VSnSe2S2 (P3m1): adjusting biaxial strain in the (0001) plane to reach a set density

This search aimed to find the biaxial strain in the (0001) plane that brings the density of VSnSe2S2 (P3m1) to 5.13 g/cm³, within 0.01 g/cm³. All runs used PBE+D3(BJ) in VASP. Runs were only possible at -1, 0, +1 and +2 %.

A first run was made at 0 % and gave 5.06 g/cm³.

Because stretching a crystal usually lowers its density and the last result was too low, the next setting followed directly: -1 %. Its run gave 5.13 g/cm³. This was within the tolerance, so the search ended after two runs.